Which of 10 point defects in crystals that contain rhodium has a substitution energy of -1.97 eV, within 0.06 eV? The substitution energy is calculated with PET-MAD-S 1.6 in UPET, one candidate at a time.

Earlier calculations provide the distance to the site's neighbours for each candidate, as listed in the table.

| candidate | crystal structure | defect | mean distance to neighbours (Å) |
|---|---|---|---|
| PtRhO4 | Cmmm | In-doped, cell of 24 atoms | 2.08 |
| RhIr3O8 | Cmmm | In-doped, cell of 24 atoms | 2.09 |
| RhO2 | P4_2/mnm | Sb-doped, cell of 24 atoms | 1.97 |
| Li2Ga4PtRh | R-3m | In-doped, +2% biaxial strain in the (0001) plane, cell of 32 atoms | 2.91 |
| Al4CuRh | I422 | Zn-doped, cell of 24 atoms | 2.98 |
| Rh | fcc | Mg-doped, cell of 27 atoms | 2.68 |
| ThRhSi3 | I4mm | Al-doped, cell of 25 atoms | 2.52 |
| YRh3B | Pm-3m | Zr-doped, cell of 35 atoms | 2.88 |
| LaRhGe3 | I4mm | Sn-doped, cell of 25 atoms | 2.69 |
| Rh2Ru5 | C2/m | Ir-doped, cell of 35 atoms | 2.69 |

Earlier results for point defects in crystals that contain rhodium show that those with a larger distance to the site's neighbours mostly have a higher substitution energy. This guides the choice of candidate.

For In-doped Li2Ga4PtRh, the first candidate, the substitution energy is 0.09 eV.

This lies above the target. We therefore try Sb-doped RhO2, whose distance to the site's neighbours is smaller, at 1.97 Å. Its result is -1.98 eV.

This is the crystal that was looked for. The search took two runs.